To see at which biaxial strain in the (001) plane ScN (rock salt) attains a volume per atom of 11.878 Å³, within 0.030 Å³, we run a sequence of calculations with LAK in VASP 6.6.1. We should keep in mind that runs can only be made at the following settings: 0, +1.2, +2.4 and +3.6 %.

We begin at 0 % and obtain 11.620 Å³. The value so far is too low. Since stretching a crystal usually gives it more volume, the next setting should lie on the side this indicates, and so we take +2.4 %, which gives 12.077 Å³. A straight line through the last two runs reaches the target at about +1.4 %. The nearest available setting is +1.2 %, and it gives 11.865 Å³. This is within the tolerance, and the search is complete after three runs.

For reference, all of these runs are collected here in the order they were carried out.

```
strain (%)  volume per atom (Å³)
0                         11.620
2.4                       12.077
1.2                       11.865
```